We want to find the pressure at which the change in volume per atom of In2Ge2O7 (C2/m) comes to -2.0 %, to within 0.2 %, using SevenNet-l3i5 calculations in SevenNet. We can run the calculation at 2.5, 5, 7.5 and 10 GPa, but not at settings between these values.

The first run, at 5 GPa, gives -3.6 %. That is too low, and one run does not tell us which way to go, so we made a second run at 10 GPa. It gives -6.9 %. From a linear estimate through the last two points, the target lies near 2.6 GPa. We ran the closest available setting, 2.5 GPa, and obtained -1.9 %. This result is inside the tolerance, so the search is complete.

Here is the full list of runs described in this section, in the order in which they were carried out.

```
pressure (GPa)	change in volume (%)
5	-3.6
10	-6.9
2.5	-1.9
```